**Status of the search among crystals with the rock-salt structure for a wanted lattice parameter a**

I have 12 crystals with the rock-salt structure to choose from, and I want one with a lattice parameter a of 6.2093 Å within 0.0800 Å. I compute the lattice parameter a for one candidate at a time, with PBEsol in VASP 6.6.1.

The mean atomic mass of each candidate is already known and is listed below.

\begin{tabular}{lr}
\hline
candidate & mean atomic mass (u) \\
\hline
LiF & 13 \\
TiAl & 37 \\
WS & 108 \\
YN & 51 \\
AlCo & 43 \\
ZnSe & 72 \\
SnSe & 99 \\
MoS & 64 \\
CuO & 40 \\
LaTe & 133 \\
ZrB & 51 \\
SrO & 52 \\
\hline
\end{tabular}

Earlier results for crystals with the rock-salt structure indicate that the lattice parameter a tends to be larger when the mean atomic mass is higher, so I chose candidates with this in mind. The first candidate is MoS, with a lattice parameter a of 4.8987 Å. The value is too low. So the next pick is LaTe, whose mean atomic mass is higher, at 133 u. It gives 6.3899 Å. Since the result is too high, I moved to WS, whose mean atomic mass is lower at 108 u. The result is 4.9027 Å. After three runs, I have not found the crystal I was looking for. From the results so far and the rule behind the search, it should have a mean atomic mass between 108 u and 133 u, but none of the candidates I have not yet tried falls in that range. The closest result was that of LaTe, at 6.3899 Å.